At what thickness of a film with (010) faces does the density of states near the Fermi level of CoNiGe2 (Pmn2_1) reach 0.832 states/eV per atom, within 0.020 states/eV per atom? Calculations with PBE in the unnamed plane-wave code answer this. The choice of settings is fixed. Calculations can be done at 5.3, 10.7, 16 and 21.3 Å, and at no other values.

First try: 5.3 Å. This gives 1.067 states/eV per atom. The first run used the setting at one end of the range. Its result was too high. Only settings on one side remain, so 16 Å comes next. It gives 0.687 states/eV per atom. Between 5.3 Å and 16 Å the target is crossed. So the next run is at 10.7 Å. It gives 0.836 states/eV per atom. This is within the tolerance. The search ends.